Search among crystals that contain oxygen for a given mean nearest-neighbour distance

Task: among 11 crystals that contain oxygen, find one with a mean nearest-neighbour distance of 1.51 Å (tolerance 0.02 Å). Method: PBE, in VASP, one candidate per run. Each candidate, with its mean atomic mass, which is already known:

| candidate | mean atomic mass (u) |
|---|---|
| Pt3RhO8 (P2/m) | 68 |
| Cd2Sb2O7 (C2/m) | 53 |
| SrSc2ZrO6 (R32) | 36 |
| FePO4 (P3_121) | 25 |
| La2AlNiO6 (P4/mmm) | 46 |
| LiYSO (P3m1) | 36 |
| NaLiMgC2O6 (R3) | 16 |
| Gd8SeS3O8 (P-3m1) | 78 |
| MgZrO3 (R3c) | 33 |
| Zr2SiGeO8 (Pm) | 34 |
| TiSnO3 (R-3) | 43 |

The choice is guided by earlier results for crystals that contain oxygen, in which those with a higher mean atomic mass mostly also have a larger mean nearest-neighbour distance. The first candidate is LiYSO. Its mean nearest-neighbour distance: 2.19 Å. Since the last result is too high, the next candidate has a lower mean atomic mass: NaLiMgC2O6, at 16 u, giving 1.52 Å. This crystal is the one sought, and the search ends.